### The pressure that gives GeSnN2 (R-3m) a chosen volume per atom

At what pressure does the volume per atom of GeSnN2 (R-3m) come to 12.66 Å³, within a tolerance of 0.04 Å³? Calculations with r2SCAN in VASP 6.6.1 are used to find out. For this question the available runs cover 0, 2.5, 5 and 7.5 GPa only.

At 0 GPa, the starting point, the calculation yields 12.96 Å³. Given that pressure lowers the volume per atom, a result that is too high calls for a move toward 5 GPa. The run there gives 12.58 Å³. As the target sits between the results at 0 GPa and 5 GPa, the next calculation uses 2.5 GPa from within that range, with the result 12.76 Å³. Although 2.5 GPa and 5 GPa are adjacent settings whose results enclose the target of 12.66 Å³, neither falls within the tolerance, so the search finds no match. Of the two, 5 GPa comes closest at 12.58 Å³. A linear interpolation between them suggests the target would be reached near 3.9 GPa.

The runs described above are listed in the table below in the order in which they were made.

| pressure (GPa) | volume per atom (Å³) |
|---|---|
| 0 | 12.96 |
| 5 | 12.58 |
| 2.5 | 12.76 |